### On the choice of strain along [0001] under uniaxial stress that gives FeNi2Pd (R3m) a desired volume per atom

We ask what strain along [0001] under uniaxial stress brings the volume per atom of FeNi2Pd (R3m) to 12.124 Å³, allowing a deviation of 0.007 Å³. The answer is sought through calculations with r2SCAN in VASP 6.6.1. Only the settings -3, -2, -1 and 0 % are open to calculation, which means that the value in question has to be located within this fixed set.

The search opens with a run at 0 %, which gives 12.220 Å³. It is known that stretching a crystal usually gives it more volume. With the current value too high, this fixes the side on which the search must continue, and the run with -1 % returned 12.168 Å³. A linear estimate from the last two results places the target at about -1.8 %, so the next run is made at -2 %, the closest setting available, and gives 12.119 Å³. The value is within the tolerance, so the search stops at this point.

For reference, the table below lists every run discussed so far, arranged in the sequence in which each was made.

| strain (%) | volume per atom (Å³) |
|---|---|
| 0 | 12.220 |
| -1 | 12.168 |
| -2 | 12.119 |